The aim was to find the pressure at which the minimum optical phonon frequency of WSi2 (I4/mmm) reached 268.43 cm⁻¹, within 0.70 cm⁻¹. This was done with PBEsol calculations in Quantum ESPRESSO 7.5. Runs were possible at 0, 2, 4 and 6 GPa and at no intermediate or further settings.

A first run was made at 0 GPa and gave 263.55 cm⁻¹.

Since the first run was at the limit of the range and gave too low a value, every remaining candidate lay on one side of it. The following run used 2 GPa and returned 268.11 cm⁻¹.

This met the target within the tolerance, which concluded the search.